To find which of 17 crystals of space group I-4 reaches a band gap of 0.42 eV within 0.10 eV, we ran WC calculations in SIESTA, one candidate at a time.

The volume per atom of each candidate was already known from earlier calculations and is listed below.

<table>
<tr><th>candidate</th><th>volume per atom (Å³)</th></tr>
<tr><td>AlGaAg2Te4</td><td>30.1</td></tr>
<tr><td>Si9Ge</td><td>20.6</td></tr>
<tr><td>K2BaGeO4</td><td>19.7</td></tr>
<tr><td>AlGaAu2S4</td><td>21.0</td></tr>
<tr><td>MgGa2Te4</td><td>31.8</td></tr>
<tr><td>InTlAg2S4</td><td>24.8</td></tr>
<tr><td>Ga2HgSe4</td><td>26.0</td></tr>
<tr><td>AlGaAg2S4</td><td>21.0</td></tr>
<tr><td>Zn2SiSnBi4</td><td>32.8</td></tr>
<tr><td>AlGaCu2S4</td><td>18.5</td></tr>
<tr><td>ZnCu2SiS4</td><td>17.7</td></tr>
<tr><td>Cd2GeSnAs4</td><td>27.0</td></tr>
<tr><td>Cd2GePbAs4</td><td>27.7</td></tr>
<tr><td>MgGa2Se4</td><td>25.3</td></tr>
<tr><td>La8SnPb5</td><td>33.5</td></tr>
<tr><td>LiAlGeO4</td><td>12.3</td></tr>
<tr><td>BaLiAgGeSe4</td><td>25.8</td></tr>
</table>

Earlier results for crystals of space group I-4 showed that those with a larger volume per atom mostly have a smaller band gap. This guided the choice of candidates.

The search began with InTlAg2S4. Its band gap was 0.00 eV. The result fell short of the target, so we went to AlGaAu2S4, whose volume per atom of 21.0 Å³ is smaller. It gave 0.49 eV. With 0.49 eV, AlGaAu2S4 met the target of 0.42 eV. The search took two runs.